Suppose we want the electron affinity of InAgSe2 (I-42d) to be 4.29 eV, within 0.03 eV. At which thickness of a film with (110) faces does this happen? We find out through calculations with LDA, run in VASP 6.6.1. For these calculations we started from crystal structures that had been relaxed with r2SCAN. Only 4.3, 6.4, 8.6 and 10.7 Å are available as settings for the runs, and any answer must be chosen from among them.

We begin with a first run at 10.7 Å, which gives 4.96 eV. Since the first run sat at the edge of the available settings and its value was too high, all remaining candidates lie on one side. Of these, 6.4 Å comes next, and it gives 4.59 eV. The value moved toward the target without reaching it, so we take a further step to 4.3 Å. The result is 4.31 eV. That result is close enough to the target, 4.29 eV, and the search ends after three runs.